Adjusting biaxial strain in the (001) plane to reach a target density in Ni4Si3Ge (Amm2)

Calculations at the MACE-MPA-0 level in MACE are used here to find at which biaxial strain in the (001) plane the density of Ni4Si3Ge (Amm2) equals 6.80 g/cm³, within 0.01 g/cm³. The available settings are -0.75, 0, +0.75 and +1.5 %, and runs at settings in between are not possible.

The search begins at +1.5 %, which gives 6.66 g/cm³. So far the result is too low. It is known that stretching a crystal usually lowers its density. Following this, the search moves to 0 % and obtains 6.80 g/cm³. That is close enough to 6.80 g/cm³, and the search stops after two runs.